This search looks for the biaxial strain in the (0001) plane that brings the band gap of ScInN2 (R-3m) to 2.91 eV, to within 0.01 eV, using HSEsol calculations in the unnamed code. The crystal structures were relaxed beforehand with a different method, PBEsol. Runs are available only at the following settings: -2.4, -1.6, -0.8 and 0 %.

At 0 %, the first run yields 3.05 eV. With the first run at an end of the range and its value too high, only one direction is left to explore. The workflow continues with −0.8 %: 2.98 eV. From the last two runs, a linear estimate places the target at about −1.60 %. At −1.6 %, the nearest setting available, the result is 2.91 eV. This is within the tolerance of the target, and the search ends after three runs.